The question addressed here is at which pressure the band gap of SrF2 (fluorite) reaches 8.143 eV, within 0.050 eV, and calculations with GPAW 26.7.0 at the SCAN level are used to answer it. Because runs can be performed only at 0, 5, 10, 15 and 20 GPa, the discussion that follows is confined to these settings.

Starting at 5 GPa, one obtains 7.844 eV. The first value undershoots, and to learn which way to proceed a run at 15 GPa is added, which gives 8.349 eV. A straight line through the last two runs reaches the target at about 10.9 GPa, and the nearest available setting, 10 GPa, gives 8.118 eV. As this result falls within the tolerance around the target of 8.143 eV, the search stopped at this point.